Among 15 crystals that contain germanium, a crystal with a formation energy of -0.39 eV/atom, within 0.08 eV/atom, was sought. Candidates were calculated one after another using TM in VASP.

Earlier calculations had already given volume per atom for every candidate. These values are listed below.

```
candidate         structure  volume per atom (Å³)
ZrGeO3     cubic perovskite                 13.89
GeSiO3     cubic perovskite                  9.16
ZnGeP2                I-42d                 19.63
SiGe2SnO8              Immm                  9.80
GeS2                  I-42d                 22.86
GeSnO3     cubic perovskite                 13.05
Ge2Bi2O7              Fd-3m                 12.08
SiGe3                  P3m1                 21.54
TiGeO3     cubic perovskite                 11.56
CaGeO3                  R-3                 11.74
Mo6Si2Ge              P-62m                 14.74
ZnGeAs2               I-42d                 22.22
WSiGe                  F222                 14.09
CaCu2Ge2             I4/mmm                 16.81
PtSiGe         half-Heusler                 16.51
```

In earlier results for crystals that contain germanium, a higher formation energy was mostly found where the volume per atom was larger. This trend guided the search.

The first calculation, for Ge2Bi2O7, gave -1.59 eV/atom. To bring the value up toward the target, CaCu2Ge2 was taken next for its larger volume per atom of 16.81 Å³. The result was -0.40 eV/atom. This crystal was within the tolerance of the target, and the search ended after two runs.